Among 16 crystals that contain nitrogen, a crystal with a transverse speed of sound of 4.186 km/s (tolerance 0.080 km/s) was sought. Each candidate was calculated in turn with r2SCAN in the unnamed code. From earlier calculations, the volume per atom was available for every candidate:

| candidate | structure | volume per atom (Å³) |
|---|---|---|
| Li5TiAs2N | P4/mmm | 13.7 |
| LaN | wurtzite | 21.9 |
| InAlN2 | P-4m2 | 12.8 |
| SiGe5N8 | I-4 | 11.0 |
| MgZrN2 | P3m1 | 12.7 |
| Zr2HfNbN4 | I-4m2 | 11.6 |
| ZrTi2NbN4 | P4mm | 10.5 |
| ZrHf2CN2 | P3m1 | 12.1 |
| ScAlN2 | P-4m2 | 12.4 |
| HfV3N4 | P4/mmm | 9.6 |
| ScAlGa2N4 | P-42m | 11.9 |
| Ta2MoN3 | P-6m2 | 10.6 |
| WN2 | P-6m2 | 9.5 |
| Sc2InN3 | P-3m1 | 11.8 |
| Zr2HfCN2 | I4/mmm | 12.2 |
| GaInAsN | I2_12_12_1 | 18.7 |

Among crystals that contain nitrogen, earlier data showed volume per atom and transverse speed of sound mostly moving in opposite directions: a larger volume per atom usually meant a lower transverse speed of sound. Candidates were picked accordingly.

The initial candidate, ZrTi2NbN4, yielded a transverse speed of sound of 5.021 km/s. With the result too high, the search moved to a larger volume per atom: Li5TiAs2N (13.7 Å³), which gave 3.988 km/s. A linear estimate from the last two results placed the target near a volume per atom of 13.1 Å³. The closest remaining candidate, InAlN2 at 12.8 Å³, returned 3.922 km/s. The rule of thumb failed for InAlN2, whose result moved further from the target. The volume per atom was clearly not the only influence, and the search proceeded. To bring the value up, a smaller volume per atom was needed. Zr2HfNbN4, at 11.6 Å³, was calculated and returned 4.136 km/s. This crystal fulfilled the target, 4.186 km/s, and the search ended after four runs.